# Finding the pressure that gives Se (P3_221) a set minimum direct gap

Task: find the pressure at which Se (P3_221) has a minimum direct gap of 1.1 eV ± 0.1 eV, using GLLB-SC in GPAW. All crystal structures had been relaxed with r2SCAN+D3(BJ) before these calculations. Calculations are limited to the settings 0, 2, 4 and 6 GPa.

A first calculation at 0 GPa yields 1.7 eV. The first run used an end setting of the range and its result was too high, so only settings on one side remain. The next is 2 GPa, which gives 1.1 eV. That meets the target 1.1 eV within the tolerance. Search complete after two runs.